Tuning the mean nearest-neighbour distance of Mn2ZnTe4 (spinel) by biaxial strain in the (110) plane

Target: a mean nearest-neighbour distance of 2.697 Å ± 0.001 Å for Mn2ZnTe4 (spinel). Parameter varied: biaxial strain in the (110) plane. Method: PBE, GPAW 26.7.0. The available settings are limited to -0.8, 0, +0.8 and +1.6 %, and each run uses one of these.

Starting at +1.6 %, the calculation yields 2.713 Å.

The current result is too high. It is known that stretching a crystal usually moves its atoms apart, so the search moves to +0.8 %, where the value is 2.705 Å.

The last two runs, joined by a straight line, place the target at about 0.00 %. At 0 %, the nearest setting available, the result is 2.697 Å.

That lies within the tolerance, and no further runs are needed.